Value of share of Te replaced by Se giving a required volume per atom for WTe2 (P6_3/mmc)

Runs with LDA in SIESTA 5.4.2 determine at which share of Te replaced by Se the volume per atom of WTe2 (P6_3/mmc) comes to 21.99 Å³, within 0.20 Å³. Runs are possible only at the following settings: 0, 25, 50, 75 and 100 %.

The first run, at 75 %, gives 20.85 Å³. This is too low, and one run does not show which way to go. A second run at 100 % gives 19.74 Å³. A straight line through the last two runs reaches the target at about 49 %. The nearest available setting, 50 %, gives 21.96 Å³. That is close enough to the target, so the search stops here.